## Finding the share of Rb replaced by Cs that gives RbAsO2 (Pbcm) the wanted volume per atom

The question is at which share of Rb replaced by Cs the volume per atom of RbAsO2 (Pbcm) comes to 20.117 Å³, within 0.100 Å³. It is settled by PBEsol calculations run in Quantum ESPRESSO. The settings open to us are limited to 0, 25, 50, 75 and 100 %.

At 75 % the result is 21.578 Å³.

The result lies above the target, so a second run at 25 % is needed to find the direction. It gives 20.356 Å³.

The step helped but fell short. Continuing to 0 % gives 19.734 Å³.

Search ends without a match. 20.117 Å³ lies between the results of the neighbours 0 % and 25 %, yet both miss the tolerance. 25 % comes closest at 20.356 Å³, and linear interpolation puts the target near 15 %.